Setting the biaxial strain in the (11-20) plane to reach a wanted volume per atom for Zn3SeS2 (P3m1)

Let us find the biaxial strain in the (11-20) plane at which Zn3SeS2 (P3m1) reaches a volume per atom of 19.9 Å³, to within 0.1 Å³. We try settings one at a time, calculating each with UPET at the PET-MAD-S 1.6 level. Only the settings -2.4, -1.2, 0, +1.2 and +2.4 % are open to us, so we work with these.

As a starting point we take 0 %, which gives 20.6 Å³. The current value is too high, and stretching a crystal usually gives it more volume. Both together point to -2.4 % as the next setting. Running it gives 20.0 Å³. This meets the target of 19.9 Å³ within the tolerance, which took two runs in all.